The target is a defect formation energy of 1.7 eV with a tolerance of 0.1 eV, among 13 sulfur vacancies in crystals that contain sulfur. Calculations use PBE+D3(BJ) in VASP, one candidate at a time.

Earlier calculations give the maximum shift of a host atom of each candidate:

\begin{tabular}{lrrr}
\hline
candidate & crystal structure & defect & max. shift of a host atom (Å) \\
\hline
TiTaSnS6 & P3m1 & S vacancy (site 3 of 6), cell of 35 atoms & 0.37 \\
Mo4SeS7 & Pm & S vacancy (site 3 of 7), cell of 23 atoms & 0.06 \\
VMoS4 & P-6m2 & S vacancy (next to 3 V), cell of 23 atoms & 0.52 \\
W3MoTe4S4 & Pm & S vacancy (site 1 of 4), cell of 23 atoms & 0.18 \\
WMo3Se2S6 & Pmm2 & S vacancy (next to 1 Mo and 2 W), cell of 23 atoms & 0.05 \\
HfTaSe2S2 & Pm & S vacancy (next to 2 Hf and 1 Ta), cell of 23 atoms & 0.42 \\
WSeS & P-6m2 & S vacancy, cell of 23 atoms & 0.04 \\
ZrSnSeS3 & P3m1 & S vacancy (site 2 of 3), cell of 23 atoms & 0.08 \\
PtSn3S8 & C2/m & S vacancy (site 3 of 4), cell of 23 atoms & 1.20 \\
W2MoS6 & Cm & S vacancy (site 5 of 6), cell of 26 atoms & 0.07 \\
WMo3Se4S4 & P3m1 & S vacancy (site 1 of 4), cell of 35 atoms & 0.04 \\
Nb3WSeS7 & P3m1 & S vacancy (site 3 of 7), cell of 35 atoms & 0.45 \\
TiMoSe2S2 & P3m1 & S vacancy (site 2 of 4), cell of 35 atoms & 0.14 \\
\hline
\end{tabular}

In earlier results on sulfur vacancies in crystals that contain sulfur, the defect formation energy was mostly lower for those with a larger maximum shift of a host atom. This trend guides the choice.

1. The search starts with the S vacancy in Nb3WSeS7, which yields 2.8 eV.
2. This is too high, so the next candidate has a larger maximum shift of a host atom: the S vacancy in PtSn3S8, at 1.20 Å. It gives 1.7 eV.

This crystal is the one that was looked for, so the search ends after two runs.